At which share of Sc replaced by In does the density of YSc2N3 (Cmcm) reach 6.449 g/cm³, within 0.100 g/cm³? We answer this with PET-MAD-S 1.6 calculations in UPET 0.3.1. The available runs cover 0, 25, 50, 75 and 100 %, and no other settings.

Starting at 25 %, we obtain 4.764 g/cm³. The result is too low, but a single run cannot tell us which way to move. A second run at 50 % gives 5.339 g/cm³. From a straight line through the last two points, the target should lie near 98 %. The closest setting we can use is 100 %, and there the result is 6.423 g/cm³. That is close enough to the target of 6.449 g/cm³, and we stop after three runs.

For reference, the following table collects every run from this section in the order they were done.

```
share replaced (%)  density (g/cm³)
25                            4.764
50                            5.339
100                           6.423
```